On the strain along [0001] under uniaxial stress required for a given uniaxial stress of Co2Rh (P-6m2)

At which strain along [0001] under uniaxial stress does the uniaxial stress of Co2Rh (P-6m2) come to -6.68 GPa, within 0.70 GPa? Calculations with PBE, carried out in VASP 6.6.1, are used to answer this. Only the settings -2, -1, +1 and +2 % are available for the runs.

A first run is made at +1 %. It gives 3.36 GPa. It is known that more stretching needs more tensile stress. As the value so far is too high, the next setting lies on the side this indicates, and the run at -2 % gives -7.02 GPa. This lies within the tolerance of the target value, and no further runs are needed.